**Finding the share of Nb replaced by Ta that gives ScNb3Re2 (Imm2) a chosen Young's modulus**

Which share of Nb replaced by Ta gives ScNb3Re2 (Imm2) a Young's modulus of 173 GPa, within 1 GPa? Calculations with PET-OMAD-S, carried out in UPET 0.3.1, settle this. Calculations are available only at 0, 33.3, 66.7 and 100 %.

Starting at 0 %, the calculation returns 162 GPa.

The opening run, at an outermost setting, returned a value below the target. All remaining candidates lie on one side of it. The search continues with 66.7 %, which gives 173 GPa. This meets the target of 173 GPa within the tolerance. Two runs were needed in total.